The task here is to find the biaxial strain in the (001) plane that brings the mean nearest-neighbour distance of Zr2ZnAl2Ni (C2/m) to 2.5293 Å, with a tolerance of 0.0020 Å. The answer comes from calculations with PET-OMAD-S using UPET. Calculations are available only at the following settings: -3, -2, -1 and 0 %.

At 0 %, the first calculation gives 2.5554 Å. The value so far is too high. Since stretching a crystal usually moves its atoms apart, the next setting should lie on the side this indicates, so we try -2 %. It gives 2.5291 Å. The search therefore ends after two runs, since the result is within the tolerance. Interpolated between the runs, the value would equal 2.5293 Å at about -1.98 %.